**Finding a target maximum atomic spin moment among crystals of space group Pm**

Among 10 crystals of space group Pm, one with a maximum atomic spin moment of 0.87 μB, within 0.03 μB, is sought. Calculations use PBEsol in Quantum ESPRESSO, for one candidate at a time. Earlier calculations give the density of states near the Fermi level of each candidate. The table lists these values.

```
candidate     DOS within 0.2 eV of the Fermi level (states/eV per atom)
Al5CoCuIrRu2                                                       0.33
NiPt2RuSi4                                                         0.36
Co3Ni3Si2Ge                                                        0.87
V2CoPtSi4                                                          0.50
Fe2NiPtB4                                                          0.36
Co3IrSi4                                                           0.43
Al5CoNi2CuIr                                                       0.37
FeCo2Pd5                                                           0.90
Al5CoCuPt2Ir                                                       0.34
ZrVW2Si4                                                           0.70
```

In earlier results for crystals of space group Pm, the density of states near the Fermi level and the maximum atomic spin moment mostly rise together. A higher density of states near the Fermi level thus points to a larger maximum atomic spin moment. This guides the choice.

NiPt2RuSi4 is calculated first. It gives 0.17 μB. The value falls short of the target. A higher density of states near the Fermi level is called for. V2CoPtSi4 has 0.50 states/eV per atom and gives 0.27 μB. This is too low. So a crystal with a higher density of states near the Fermi level is next: ZrVW2Si4, with a density of states near the Fermi level of 0.70 states/eV per atom. It gives 0.37 μB. Since the result is too low, Co3Ni3Si2Ge comes next. Its density of states near the Fermi level of 0.87 states/eV per atom is higher. The calculation gives 0.76 μB. Too low. The next candidate should have a higher density of states near the Fermi level. FeCo2Pd5, at 0.90 states/eV per atom, gives 3.05 μB. The search ended without a match. The results so far and the search rule place the wanted crystal at a density of states near the Fermi level between 0.87 states/eV per atom and 0.90 states/eV per atom. No untried candidate falls in that range. The closest result was that of Co3Ni3Si2Ge, at 0.76 μB.